Among 14 crystals that contain iron, the aim is one with a degree of spin polarisation near the Fermi level of 64.22 %, within 3.00 %. Candidates are calculated one after another with rVV10 in VASP.

For each candidate, the mean nearest-neighbour distance is known from previous calculations:

| candidate | mean nearest-neighbour distance (Å) |
|---|---|
| FePd2 (P-3m1) | 2.65 |
| NbFeTe2Se2 (P-6m2) | 2.66 |
| FePd (WC type) | 2.69 |
| FePt2 (P-3m1) | 2.67 |
| FePt (WC type) | 2.71 |
| FeI2 (CdI2 type) | 2.85 |
| FePtH4O4 (P2/m) | 1.23 |
| Fe3Pt (Cu3Au type) | 2.66 |
| FeCoNi2B2 (Fmm2) | 2.14 |
| TaFeTe2Se2 (P-6m2) | 2.64 |
| FeTe (P4/nmm) | 2.60 |
| NbFeS4 (P-6m2) | 2.41 |
| Cd2FeBr5Cl (P3m1) | 2.74 |
| FeNi (WC type) | 2.52 |

Earlier results for crystals that contain iron point to a rule that holds for most of them: a larger mean nearest-neighbour distance goes with a higher degree of spin polarisation near the Fermi level. The candidates were picked on that basis.

The search begins with TaFeTe2Se2, whose degree of spin polarisation near the Fermi level is 7.74 %.

That is too low, so the next candidate has a larger mean nearest-neighbour distance: FeI2, at 2.85 Å. It gives 97.54 %.

A linear estimate through the last two results puts the mean nearest-neighbour distance at about 2.77 Å. The nearest remaining crystal, Cd2FeBr5Cl at 2.74 Å, gives 100.00 %.

Against the rule of thumb, Cd2FeBr5Cl moved the value away from the target. The mean nearest-neighbour distance evidently does not decide alone. I continued from there. Since the value is too high, the next choice is FePd2, whose mean nearest-neighbour distance is smaller at 2.65 Å. The result is 65.46 %.

FePd2 meets the target with 65.46 %, after four runs.